# Adjusting biaxial strain in the (0001) plane to reach a set minimum direct gap for MgZn2S3 (P3m1)

Calculations with PBE0 in VASP are used to find the biaxial strain in the (0001) plane at which the minimum direct gap of MgZn2S3 (P3m1) equals 4.441 eV to within 0.020 eV. Structures used here come from an earlier relaxation with LDA. The available settings are limited to 0, +1, +2 and +3 %, and no runs are possible in between.

At +2 %, the first calculation yields 4.254 eV. Since the value is too low and one run does not show the trend, the next run is at +1 %. Result: 4.395 eV. Not far enough yet. At 0 %, further along, the value is 4.454 eV. This agrees with the target within tolerance, which ends the search. From the runs, the setting for exactly 4.441 eV is estimated by interpolation at about +0.22 %.